Which of 9 films with (10-10) faces has an ionisation energy of 4.713 eV, within 0.060 eV? The ionisation energy is calculated for one candidate at a time with r2SCAN in VASP. The table lists the band gap of every candidate, taken from earlier calculations.

```
candidate	crystal structure	film	band gap (eV)
AlInO3(10-10)	P6_3/mmc	11.4 Å	1.838
Cd3TeSe2(10-10)	P6_3mc	11.4 Å	1.278
SiC(10-10)	wurtzite	16.0 Å, H-capped	2.911
CdS(10-10)	wurtzite	14.3 Å	1.780
InSb(10-10)	wurtzite	15.9 Å	0.651
GaSb(10-10)	wurtzite	7.5 Å	0.746
MgPb3S4(10-10)	R-3m	5.8 Å	0.492
KSnAs(10-10)	P6_3mc	7.1 Å	0.487
ZnS(10-10)	wurtzite	9.8 Å	2.835
```

Trend from earlier results, limited to films with (10-10) faces: larger band gap, mostly higher ionisation energy. Candidates are picked accordingly.

For SiC(10-10), the first candidate, the ionisation energy comes out as 5.098 eV. To bring the value down, AlInO3(10-10) is taken next, with a smaller band gap of 1.838 eV. It gives 5.710 eV. AlInO3(10-10) does not follow the rule of thumb: its result moved away from the target. Other factors besides band gap play a part. Since the value is above the target, a candidate with a smaller band gap follows: GaSb(10-10), at 0.746 eV. Result: 4.750 eV. The target value 4.713 eV is met by this crystal, and the search stops.